**Screening crystals of space group Fd-3m for a target Young's modulus**

We have 9 crystals of space group Fd-3m and want the one whose Young's modulus is 130.9 GPa, give or take 5.0 GPa. Each candidate is calculated separately with LDA in SIESTA. Earlier calculations give the following volumes per atom for the candidates:

| candidate | volume per atom (Å³) |
|---|---|
| KAlO2 | 15.54 |
| SnS2 | 22.54 |
| Co3N4 | 8.39 |
| Nb | 17.97 |
| RbAlO2 | 15.75 |
| TiO2 | 23.76 |
| LiGa | 14.05 |
| Si3N4 | 8.16 |
| CsAlO2 | 16.18 |

A rule of thumb from earlier work on crystals of space group Fd-3m: where the volume per atom is larger, the Young's modulus is mostly lower. This guides the choice here. First up is TiO2, with a Young's modulus of 48.4 GPa. We are below the target, so I chose Nb, which has a smaller volume per atom (17.97 Å³). The calculation gives 134.1 GPa. So this crystal is the one, found after two runs.